Selection from crystals that contain zirconium by quasiparticle mass enhancement

Target: a quasiparticle mass enhancement of 2.218 within 0.010, among 10 crystals that contain zirconium. Each candidate was calculated individually with PBEsol+DMFT using w2dynamics. Prior to these calculations, the crystal structures were relaxed with r2SCAN. The DMFT results are for the paramagnetic state at 600 K.

For each candidate, the maximum lasting d-shell moment is available from earlier calculations and is given in the following table.

| candidate | max. lasting moment of a d shell (μB) |
|---|---|
| Zr6NiGe2 (P-62m) | 0.0 |
| ZrTiCN (R3m) | 0.0 |
| Zr2VC3 (P-3m1) | 0.2 |
| ZrTa2MoSi2 (Fmm2) | 0.1 |
| ZrTiGe (P-62m) | 0.1 |
| ZrRu2Si2 (I4/mmm) | 0.0 |
| Zr3Ti3SiGe2 (P-62m) | 0.1 |
| Sr2ZrNbO6 (I4/m) | 0.3 |
| ZrTa2NbSi2 (Fmm2) | 0.1 |
| ZrV3N4 (Pm-3m) | 0.9 |

Earlier results for crystals that contain zirconium show that those with a larger maximum lasting d-shell moment mostly have a larger quasiparticle mass enhancement. This trend guided the choice of candidates.

For ZrRu2Si2, the first candidate, the calculated quasiparticle mass enhancement is 1.069. To raise the result, a candidate with a larger maximum lasting d-shell moment was selected: ZrV3N4, with 0.9 μB. It gives 2.217. The result matches the target of 2.218 within the tolerance, so this is the crystal sought.